**Uniaxial stress of Nb8CN7 (C2/m) as a function of strain along [100] under uniaxial stress**

At which strain along [100] under uniaxial stress does the uniaxial stress of Nb8CN7 (C2/m) reach −1.96 GPa, within 0.40 GPa? Calculations with PET-OMAD-S in UPET are used to find out. For this, the options are -1, -0.5, +0.5 and +1 %, with nothing outside that list.

We start at +0.5 %, which gives 2.01 GPa. −0.5 % comes next, because the value is too high and more stretching needs more tensile stress. This run gives −2.06 GPa. That is within tolerance of the target, so the search stops here after two runs.